**Search among crystals that contain tin for a target transverse speed of sound**

This search runs through 11 crystals that contain tin one at a time, calculating the transverse speed of sound with PBEsol in VASP 6.6.1, until one gives 2.98 km/s within 0.10 km/s.

Known values of the volume per atom, from previous calculations, for all candidates:

| candidate | structure | volume per atom (Å³) |
|---|---|---|
| Si7Sn | R3m | 21.62 |
| Si2GeSnO8 | P-1 | 9.23 |
| HfGe2SnO8 | I-4m2 | 11.53 |
| HfSnO3 | R3m | 14.07 |
| Cs2SnBr6 | Fm-3m | 35.06 |
| LiInSn | half-Heusler | 24.85 |
| Zn3CdSiSnO8 | R3m | 11.25 |
| MgSnPbS3 | P3m1 | 22.38 |
| Si4SnC5 | I-4 | 11.27 |
| Ni2Sn | P6_3/mmc | 13.46 |
| Si2GeSnO8 | Pm | 9.28 |

The choice of the next candidate follows a trend from earlier results for crystals that contain tin: where the volume per atom is larger, the transverse speed of sound is mostly lower.

First, Ni2Sn is calculated. Result: 2.12 km/s. Since the value is below the target, the search moves to a smaller volume per atom. Si2GeSnO8 (Pm), at 9.28 Å³, yields 5.05 km/s. A straight line through the two latest results gives a volume per atom of about 12.23 Å³. HfGe2SnO8 comes nearest with 11.53 Å³, and its result is 3.49 km/s. No match was found in this search. Based on the computed values and the rule used to pick candidates, the crystal sought should have its volume per atom between 11.53 Å³ and 13.46 Å³. The untried candidates all lie outside this range. HfGe2SnO8 came closest, with 3.49 km/s.